At which thickness of a hydrogen-capped film with (001) faces does the band gap of Ge (diamond) reach 1.19 eV, within 0.04 eV? We answer this with PBEsol calculations in GPAW 26.7.0. We can only run the calculations at 5.7, 7.1, 8.5 and 10 Å.

The search opens with a run at 7.1 Å, which gives 1.47 eV. Since the value is too high and one run cannot tell the direction, we also run at 5.7 Å. The result is 1.83 eV. This moved away from the target. We switch to the other side and run at 10 Å, which gives 1.09 eV. The target lies between the results at 7.1 Å and 10 Å, so we run at 8.5 Å, which lies between them. It gives 1.19 eV. That is within the tolerance, and the search ends after four runs.

Here is every run from the steps above, listed in the order we made them.

| thickness (Å) | band gap (eV) |
|---|---|
| 7.1 | 1.47 |
| 5.7 | 1.83 |
| 10 | 1.09 |
| 8.5 | 1.19 |